The aim is to find the biaxial strain in the (10-10) plane at which the exciton binding energy of SiBPN4 (R3) comes to 0.768 eV, within 0.004 eV, using HSE06+BSE calculations in VASP. The crystal structures had been relaxed with r2SCAN before these calculations. The accessible settings are limited to 0, +1.5, +3 and +4.5 %, and no intermediate values can be run.

A first run at 0 % yields 0.852 eV. With the first run at the end of the available range and its result too high, all remaining candidates lie on one side. +3 % is tried next and gives 0.791 eV. The last two runs, joined by a straight line, put the target near +4.1 %. +4.5 % is the closest available setting and gives 0.765 eV. This is within the tolerance of the target, and the search ends.